### Screening crystals of space group Immm that contain nitrogen by shear modulus

Goal: among 13 crystals of space group Immm that contain nitrogen, find one whose shear modulus is 73.5 GPa within 3.0 GPa. Method: SevenNet-l3i5 calculations in SevenNet, one candidate after another.

Earlier calculations give the formation energy of each candidate, as listed below.

| candidate | formation energy (eV/atom) |
|---|---|
| Sn2SN2 | 0.124 |
| YSc2N3 | -1.827 |
| Sc4InN5 | -1.495 |
| Sc6GaN7 | -1.669 |
| Hf3Mo2N5 | -1.172 |
| Ti2NbN3 | -1.502 |
| Ti2MoN3 | -1.224 |
| ZrHf3N2 | -1.271 |
| Ti2TaN3 | -1.526 |
| ZrTi4N5 | -1.717 |
| Zr2HfN3 | -1.749 |
| Zr2Hf3N5 | -1.765 |
| Hf3V2N5 | -1.460 |

To decide which candidate to try, we use what is known about crystals of space group Immm that contain nitrogen. Earlier results show that those with a higher formation energy mostly have a lower shear modulus. The first calculation is for Ti2TaN3 and gives 104.5 GPa. Too high. Following the rule of thumb, we pick Ti2MoN3, with a higher formation energy of -1.224 eV/atom. The result is 75.5 GPa. This matches the target of 73.5 GPa within the tolerance, so this crystal is the one we are looking for.